Selecting from crystals that contain magnesium by their formation energies

The task is to find, among 13 crystals that contain magnesium, one whose formation energy is -1.7009 eV/atom within 0.0600 eV/atom. Candidates are calculated one by one with PBEsol, using SIESTA.

The table that follows lists the mean nearest-neighbour distance of each candidate, taken from earlier calculations.

```
candidate            mean nearest-neighbour distance (Å)
Mg2CdSe2S (Imm2)                                  2.5143
MgSnSeS (R3m)                                     2.7620
MgCdHgTe3 (P3m1)                                  2.8125
MgGeAs2 (I-42d)                                   2.5064
Mg4AuRh3 (Im-3m)                                  2.7096
CaLiMg2 (P4/mmm)                                  3.1099
Mg4CdTe4S (Imm2)                                  2.6778
MgZn2CdSe4 (Pm)                                   2.4833
Mg3CdI2N2 (Cmm2)                                  2.2812
MgCo2S4 (spinel)                                  2.2752
MgZn2SeS2 (P3m1)                                  2.3519
MgCd3O4 (Cmmm)                                    2.2466
Sr4MgCdSi4O14 (P-4)                               1.8144
```

Earlier results for crystals that contain magnesium show that those with a larger mean nearest-neighbour distance mostly have a higher formation energy. This trend guides the choice of candidates.

We begin with Mg3CdI2N2, which gives -0.6816 eV/atom.

This is too high, so a crystal with a smaller mean nearest-neighbour distance comes next: Sr4MgCdSi4O14, with 1.8144 Å. It gives -3.0122 eV/atom.

Since the value falls short of the target, the search moves to MgCo2S4, whose mean nearest-neighbour distance of 2.2752 Å is larger. Its result is -0.8023 eV/atom.

Being too high, the value points to a smaller mean nearest-neighbour distance. Accordingly, MgCd3O4 (2.2466 Å) is calculated next, giving -1.6744 eV/atom.

Here the target of -1.7009 eV/atom is met, and the crystal in question has been found after four runs.